Among 9 crystals of two elements, a minimum direct gap of 2.659 eV (tolerance 0.200 eV) is sought. Each candidate is calculated in turn with r2SCAN+D3(BJ) using GPAW 26.7.0. The crystal structures had been relaxed beforehand with HSE06.

Known values of mean atomic mass for the candidates:

| candidate | mean atomic mass (u) |
|---|---|
| CdS (P4_2/mnm) | 72.23 |
| SiO2 (C2/m) | 20.03 |
| BeS (P4_2/mnm) | 20.54 |
| MgS (P4_2/mnm) | 28.18 |
| InP (wurtzite) | 72.90 |
| ZnS (P4_2/mnm) | 48.72 |
| SiO2 (rutile) | 20.03 |
| SiO2 (fluorite) | 20.03 |
| SiO2 (I4_1/amd) | 20.03 |

In earlier results for crystals of two elements, the minimum direct gap is mostly smaller when the mean atomic mass is higher. This is used to choose the next candidate. First calculated: SiO2 (C2/m), at 7.131 eV. Since the value is above the target, a candidate with a higher mean atomic mass follows: CdS, at 72.23 u. Result: 1.659 eV. Too low. The next choice is ZnS, whose mean atomic mass is lower at 48.72 u. It yields 2.771 eV. It matches the target of 2.659 eV. Search complete after three runs.